Selecting from crystals of space group C2/m by maximum zone-centre phonon frequency without LO shift

We search 13 crystals of space group C2/m for a maximum zone-centre phonon frequency without LO shift of 549 cm⁻¹, within 30 cm⁻¹, calculating one candidate at a time with SevenNet-0 in SevenNet.

The mean atomic mass is already known for every candidate and is listed below:

| candidate | mean atomic mass (u) |
|---|---|
| Al2Ga2SiO8 | 26.88 |
| Nb4SiCN2 | 54.97 |
| Sn4Te2SeS | 105.13 |
| Ca2LaRuO6 | 41.61 |
| Si3GeO8 | 23.74 |
| HfSi2GeO8 | 36.27 |
| YAlGa6N8 | 40.39 |
| Al4SnO8 | 27.28 |
| La2AlGaO6 | 47.05 |
| TaNb4Ru5 | 105.79 |
| Ta8Nb2B5 | 112.50 |
| Li2VCoS4 | 31.50 |
| TaNbAl2Se8 | 79.97 |

For crystals of space group C2/m, earlier results indicate that the mean atomic mass and the maximum zone-centre phonon frequency without LO shift mostly move in opposite directions, with a higher mean atomic mass going with a lower maximum zone-centre phonon frequency without LO shift. We let this guide the search.

1. We start with TaNbAl2Se8 and obtain a maximum zone-centre phonon frequency without LO shift of 366 cm⁻¹.
2. The value is too low. A lower mean atomic mass should help, so we take Nb4SiCN2, whose mean atomic mass is 54.97 u, and obtain 576 cm⁻¹.

This crystal satisfies the target of 549 cm⁻¹, which ends the search.